Among 11 crystals of space group R3m, which one reaches a density of 5.4 g/cm³, within 0.2 g/cm³? Candidates are calculated one by one with r2SCAN in VASP. Already known for every crystal is the mean atomic mass, given in the table below.

```
candidate,mean atomic mass (u)
HfNbCN,74.35
Cs3RbLi2In2F12,47.78
Si8GeC,30.93
AlGaAsN,46.41
Zr2Ge3Sn2C,81.22
ZnCd3SeS3,72.22
InAuSe2,117.43
NaSeCN,31.99
Al4SbAsP2,45.82
Al5As4P,46.56
K4HgAsP,66.13
```

To pick the next candidate, it helps that earlier results for crystals of space group R3m show the density mostly rising with the mean atomic mass: a higher mean atomic mass tends to mean a higher density. The first candidate is NaSeCN, and its density comes out as 2.5 g/cm³. Since the result is below the target, I picked K4HgAsP, with a higher mean atomic mass of 66.13 u, and got 3.0 g/cm³. That is too low, so a crystal with a higher mean atomic mass comes next: Zr2Ge3Sn2C, whose mean atomic mass is 81.22 u. It gives 5.4 g/cm³. Close enough: this is the crystal that was wanted.